Screening films that contain calcium by band gap

Among 8 films that contain calcium, the target is a band gap of 0.511 eV to within 0.100 eV. Calculations use r2SCAN in the unnamed code and treat one candidate at a time. Values of mean nearest-neighbour distance from earlier calculations are available for all candidates and are shown in the following table.

```
candidate,crystal structure,film,mean nearest-neighbour distance (Å)
CaSnO3(11-20),R-3,5.5 Å,2.05
SrCaSb(100),I4/mmm,9.7 Å,3.24
Ca4P2O(100),I4/mmm,4.5 Å,2.53
CaGa2(10-10),P6_3/mmc,3.8 Å,2.64
BaSrCa2Sb2O(100),I4mm,9.6 Å,2.74
CaNiGe(100),P4/nmm,6.2 Å,2.52
CaClF(11-20),P6_3/mmc,5.9 Å,2.38
CaAlGa(10-10),–,"8 Å, Al at the surface",2.83
```

Within films that contain calcium, earlier results link a larger mean nearest-neighbour distance to a smaller band gap in most cases. Candidates are chosen with this in mind.

The first candidate is SrCaSb(100), with a band gap of 0.152 eV. Too low. Next is CaAlGa(10-10), whose mean nearest-neighbour distance is smaller at 2.83 Å. Result: 0.000 eV. For CaAlGa(10-10), the rule of thumb fails: the result moved away from the target. The mean nearest-neighbour distance alone does not settle the matter, so the search goes on. Since the value is below the target, the next candidate has a smaller mean nearest-neighbour distance: BaSrCa2Sb2O(100) at 2.74 Å, giving 0.520 eV. The search therefore ends: this is the crystal sought.